# Candidate search for a given density among crystals with the rock-salt structure that contain selenium

Search among 8 crystals with the rock-salt structure that contain selenium for a density of 6.6 g/cm³, within 0.2 g/cm³. Method: PBEsol in VASP 6.6.1, one candidate per run.

The mean atomic mass of each candidate is already known:

| candidate | mean atomic mass (u) |
|---|---|
| MgSe | 51.6 |
| BeSe | 44.0 |
| TbSe | 119.0 |
| BiSe | 144.0 |
| BaSe | 108.2 |
| SrSe | 83.3 |
| InSe | 96.9 |
| CaSe | 59.5 |

Earlier results for crystals with the rock-salt structure that contain selenium show that those with a higher mean atomic mass mostly have a higher density. This guides the choice of candidates.

MgSe is calculated first: 4.2 g/cm³. That is too low. Next comes a crystal with a higher mean atomic mass: InSe, at 96.9 u. It gives 6.6 g/cm³. This crystal matches the target of 6.6 g/cm³. The search ends after two runs.